At which share of Ba replaced by Sr does the lattice parameter c of BaSiN2 (Cmce) come to 7.51 Å, within 0.02 Å? This is determined from PET-MAD-S 1.6 calculations carried out in UPET 0.3.1. Calculations can be carried out only at 0, 25, 50, 75 and 100 %.

The search begins at 100 %, where the value is 7.23 Å.

The search began at an extreme of the available settings. The value obtained there was too low, which leaves only settings on one side. Of these, 50 % is taken next and gives 7.42 Å.

A linear estimate from the last two runs gives about 26 %. Since 25 % is the nearest available setting, it is used next, yielding 7.52 Å.

Since this is within the tolerance, the search terminates here, having required three runs.